For CaF2 (fluorite), find the pressure that gives an isotopically pure lattice thermal conductivity at 300 K of 11.1 W/(m K), to within 0.4 W/(m K). You compute each setting with PET-OMat-S in UPET. You can run the calculation only at 0, 2, 4 and 8 GPa.

You start at 0 GPa and obtain 7.0 W/(m K).

Since the first run sits at an end of the available range and falls short of the target, the search continues on the one side that is left. The next run uses 4 GPa and gives 11.2 W/(m K).

With this result the search is complete.

The interpolated setting for exactly 11.1 W/(m K) is about 3.90 GPa.